Goal: a mean nearest-neighbour distance of 2.136 Å for Ti3Ta2Nb2N7 (R3m), within 0.001 Å, by choosing the pressure. Method: rSCAN, run in VASP. Runs are available only at 0, 3, 6 and 12 GPa.

The search starts at 0 GPa, which gives 2.148 Å.

At this point the value is too high. A known fact helps here: pressure usually brings the atoms closer together. It points the search toward 6 GPa. The value for 6 GPa is 2.136 Å.

The target was 2.136 Å. This result lies within the tolerance, so we stop after two runs.